**SrAlSiH (P3m1): reaching a target entropy at 298 K by varying the share of Sr replaced by Ba**

The aim is an entropy at 298 K of 22.70 J/(K·mol of atoms) for SrAlSiH (P3m1), within 0.08 J/(K·mol of atoms), by changing the share of Sr replaced by Ba. Each setting was calculated with PBEsol, using VASP. One thing to be aware of is that the setting cannot be varied freely. Runs are possible at 0, 33.3, 66.7 and 100 % and at no other values.

The first run, at 100 %, gives 23.71 J/(K·mol of atoms). Starting at an extreme setting has a useful consequence here: the value was too high, so every remaining candidate lies on the same side. The next run used 33.3 % and returned 22.69 J/(K·mol of atoms). This is close enough to the target of 22.70 J/(K·mol of atoms), and the search ends after two runs. To hit 22.70 J/(K·mol of atoms) exactly, interpolation between the runs suggests a setting near 34.0 %.